We have 15 crystals that contain hafnium and want one with a formation energy of -0.81 eV/atom, give or take 0.09 eV/atom. The formation energy is calculated with MACE-MPA-0+D3(BJ), using MACE, for one crystal at a time. The table below lists the volume per atom of each candidate, taken from earlier calculations.

| candidate | structure | volume per atom (Å³) |
|---|---|---|
| CsLaHf2O6 | Amm2 | 14.36 |
| KLaHf2O6 | P4/mmm | 13.80 |
| MgHf2O5 | Cmcm | 13.32 |
| Hf4As2BrClO4 | P1 | 15.92 |
| ZrHfPb2O6 | Pmm2 | 14.62 |
| HfO2 | Pca2_1 | 11.06 |
| HfSO | P2_13 | 14.93 |
| Sr2ZrHfO6 | I4/m | 13.93 |
| HfTiPb2O6 | Fm-3m | 13.19 |
| SrHfO3 | Cmcm | 13.69 |
| Zr3HfS8 | P-4m2 | 20.25 |
| Zr2HfTiSO7 | C2 | 14.88 |
| CsLaZrHfO6 | Cm | 14.64 |
| HfSn4S10 | P-3m1 | 22.02 |
| BaSrHf2O6 | Imm2 | 14.19 |

The search is guided by a trend seen in earlier results for crystals that contain hafnium, where a larger volume per atom mostly goes with a higher formation energy.

1. We begin with HfO2, which gives -3.79 eV/atom.
2. To bring the result up, we pick a crystal with a larger volume per atom, namely HfSn4S10 at 22.02 Å³. The calculation gives -0.78 eV/atom.

So this crystal fits the target within the tolerance, and we stop here.